Goal: find the pressure at which the lattice parameter a of Al4CuRh (Cmmm) reaches 5.57 Å, within 0.01 Å. We run SevenNet-0 calculations in SevenNet 0.13.0. We can run the calculations only at 0, 5, 10 and 15 GPa.

The run at 0 GPa gives 5.73 Å. The value so far is too high. Since pressure usually shortens the lattice parameters, the next run moves to 10 GPa, which gives 5.61 Å. The linear estimate from the last two runs points to 13.3 GPa. We run at 15 GPa, the closest setting we have, and get 5.56 Å. That lies close enough to 5.57 Å, and the search ends after three runs.